Identifying, among sheets that contain tellurium, a crystal with a specified electron affinity

Among 13 sheets that contain tellurium, a crystal is sought with an electron affinity of 4.21 eV, within a tolerance of 0.03 eV. The electron affinity of each candidate is calculated in turn with HSE06, using VASP 6.6.1. These calculations start from structures that had already been relaxed with PBE+D3(BJ).

The candidates, together with their band gaps from earlier calculations, are listed below.

| candidate | form | band gap (eV) |
|---|---|---|
| MnBi2Te4 | 2 layers | 0.979 |
| Bi3SbTe3Se3 | single layer | 0.921 |
| Bi2Te3 | parallel, Te over Bi | 1.041 |
| Sb2Te3 | single layer | 1.024 |
| GaInTe2 | 2 layers | 1.442 |
| Bi3SbTe6 | 2 layers | 0.795 |
| InBiTeSe2 | single layer | 0.965 |
| Sb2TeSeS | single layer | 1.063 |
| BiSb3Te4Se2 | single layer | 1.068 |
| Bi2TeSe2 | 2 layers | 0.861 |
| W2TeSe3 | 2 layers | 1.525 |
| MoTe4Br | single layer | 1.618 |
| Bi2Sb2Te3Se3 | 2 layers | 0.630 |

Among sheets that contain tellurium, a larger band gap has in earlier results mostly gone together with a smaller electron affinity. The search draws on this tendency.

1. For GaInTe2, the first candidate, the calculation yields 3.83 eV.
2. Since the value falls short of the target, the next candidate should have a smaller band gap. The choice falls on BiSb3Te4Se2 (1.068 eV), which gives 4.19 eV.

This identifies the crystal sought, and the search concludes after two runs.